### Screening films that contain potassium for a prescribed electron affinity

Which of the 10 films that contain potassium has an electron affinity of 3.7 eV? A result within 0.1 eV is accepted, and the electron affinity is obtained for each candidate separately from PBE calculations in VASP 6.6.1.

For each candidate, the mean nearest-neighbour distance has been calculated previously. These values are collected in the table.

| candidate | crystal structure | film | mean nearest-neighbour distance (Å) |
|---|---|---|---|
| KAlMo2O8(10-10) | P-3m1 | 9.7 Å | 1.82 |
| K2Sn2SbAs(11-20) | P3m1 | 8.7 Å | 2.96 |
| KLaTi2O6(100) | I-42m | 8.3 Å | 2.01 |
| KCl(110) | – | 8 Å, K at the surface | 3.29 |
| KInS2(11-20) | R-3m | 3.9 Å | 2.69 |
| Rb2KBi(0001) | – | 12 Å, K at the surface | 3.80 |
| KCaCO3F(11-20) | P-6m2 | 12.9 Å | 1.79 |
| KYS2(11-20) | R-3m | 8.1 Å | 2.77 |
| Rb2KI3(001) | – | 11 Å, Rb at the surface | 3.59 |
| KNaTe(001) | Pnma | 14.1 Å | 3.21 |

Among films that contain potassium, a larger mean nearest-neighbour distance has mostly been found to go with a smaller electron affinity. The choice of candidates is guided accordingly. For KNaTe(001), taken first, the electron affinity comes out as 1.7 eV. This is too low, so a crystal with a smaller mean nearest-neighbour distance is taken next: KLaTi2O6(100), whose mean nearest-neighbour distance is 2.01 Å. It gives 3.7 eV. This result is within the tolerance of the target, so the search among the crystals is complete.